Selecting from films with (010) faces by electron affinity

Which of 8 films with (010) faces has an electron affinity of 4.647 eV, within 0.080 eV? We calculate the electron affinity for one candidate at a time, with HSE06@PBE in GPAW 26.7.0. PBEsol provides the relaxed structures. The calculations here start from them. For each candidate, earlier calculations provide the band gap. We list these values below.

| candidate | crystal structure | film | band gap (eV) |
|---|---|---|---|
| RbBSe3(010) | P2_1/c | 12.3 Å | 2.63 |
| Ga2S3(010) | Cc | 6.4 Å | 3.10 |
| CaPbF4(010) | P2_1/m | 5.6 Å | 5.99 |
| Ga5As3P2(010) | Cm | 5.9 Å | 0.83 |
| LaNbO4(010) | C2/c | 17.1 Å | 5.55 |
| AlGa2In2P5(010) | Cm | 7.9 Å | 2.05 |
| Mg2CdO3(010) | Immm | 8.9 Å | 3.31 |
| Nb2O5(010) | Pmmn | 6.4 Å | 3.71 |

Among films with (010) faces, a larger band gap mostly goes with a smaller electron affinity, as earlier results show. This guides our next pick.

First we calculate Mg2CdO3(010). We get 2.847 eV. Below the target. Next comes Ga5As3P2(010), with a smaller band gap of 0.83 eV. It gives 4.671 eV. This crystal meets the target. No further calculation is needed.